Targeting a given effective electron mass within crystals that contain selenium

Target: an effective electron mass of 0.47 mₑ within 0.01 mₑ, among 12 crystals that contain selenium. Each candidate was calculated individually with PBEsol+D3(BJ) using GPAW. The structures used in these calculations had previously been relaxed with r2SCAN. Earlier calculations give the following values of the band gap for the candidates.

```
candidate   structure  band gap (eV)
ZnCd5Se3S3       P3m1            0.6
In2CdSe4          I-4            0.9
ZnCd3Se4           Pm            0.5
Cd5PbSe3S3       P3m1            0.8
ZnCd5SeS5        P31m            1.0
Cu2B2SeS3          C2            1.7
ZnCdSe2          P3m1            0.6
BeCd5Se3S3       P3m1            0.6
MgCd5Se3S3       P3m1            0.8
Zn4BeSe5          I-4            1.7
In2CdSe2S2         C2            1.1
MgCdSe2          P3m1            1.2
```

Among crystals that contain selenium, a larger band gap has mostly gone with a larger effective electron mass in earlier results, and the selection was made accordingly. The calculation for ZnCdSe2, taken first, yields 0.07 mₑ. Since the value falls short of the target, Cu2B2SeS3 was taken next because of its larger band gap of 1.7 eV. The result is 0.47 mₑ. With this result within the tolerance, the search is complete. It required two runs.